**Ga4TeSe2S (P3m1): biaxial strain in the (0001) plane needed for a chosen volume per atom**

The question is at which biaxial strain in the (0001) plane the volume per atom of Ga4TeSe2S (P3m1) comes to 24.257 Å³, within 0.070 Å³. It is settled by LDA calculations run in SIESTA 5.4.2. Runs are possible only at -4.5, -3, -1.5 and 0 %.

Starting at −4.5 %: 22.901 Å³. Next run: −1.5 %, chosen because the value is too low and stretching a crystal usually gives it more volume. It gives 23.849 Å³. By a straight line through the last two points, the target lies at about −0.2 %. The run at 0 %, the closest setting available, gives 24.294 Å³. This is within the tolerance, so the search ends.